Which of 14 crystals that contain lithium has an elastic constant C12 of 28.38 GPa, within 3.00 GPa? The elastic constant C12 is calculated with PET-OMat-S in UPET 0.3.1, one candidate at a time. The candidates and their mean nearest-neighbour distances, known from earlier runs:

```
candidate	structure	mean nearest-neighbour distance (Å)
Li3Sb	P6_3/mmc	2.7077
Ba2NaLiSb2	P-62m	3.2932
LiBeSb	P4/nmm	2.6476
Li3CoF6	R-3	1.8884
Li2BSb	Heusler	2.6920
LiGaCuAu	F-43m	2.6591
Li2CdGeTe4	I-42m	2.6925
Li3VTe4	Pm-3m	2.9873
NaLi2As	Heusler	2.7858
Li2NbVO6	R3	1.8718
Li2InSb	P4/mmm	2.9808
LiLu4ScS8	F-43m	2.5334
LiMnBe3Au3	R3	2.4685
NaLi2ZrCuSe4	P-42m	2.5996
```

For crystals that contain lithium, a larger mean nearest-neighbour distance has mostly gone with a lower elastic constant C12 in earlier results. This guides the choice here.

1. Started with Li3VTe4. Its elastic constant C12 comes out at −0.46 GPa.
2. Since the last result is too low, tried Li3Sb (a smaller mean nearest-neighbour distance, 2.7077 Å) and got 14.60 GPa.
3. The last two results, joined by a straight line, meet the target at a mean nearest-neighbour distance of about 2.4519 Å. Of the remaining crystals, LiMnBe3Au3 (2.4685 Å) is closest. It gives 178.28 GPa.
4. A straight line through the last two results puts the target at a mean nearest-neighbour distance of about 2.6876 Å. Nearest of those left is Li2BSb, at 2.6920 Å, and it gives 44.96 GPa.
5. From a linear estimate the target should lie at a mean nearest-neighbour distance of about 2.7198 Å. The nearest candidate still untried is Li2CdGeTe4, at 2.6925 Å, which gives 25.12 GPa.

Search finished after five runs with no match. On the present results and the search rule, the mean nearest-neighbour distance wanted lies between 2.6920 Å and 2.6925 Å. The untried candidates all fall outside that range. Of those calculated, Li2CdGeTe4 came closest, at 25.12 GPa.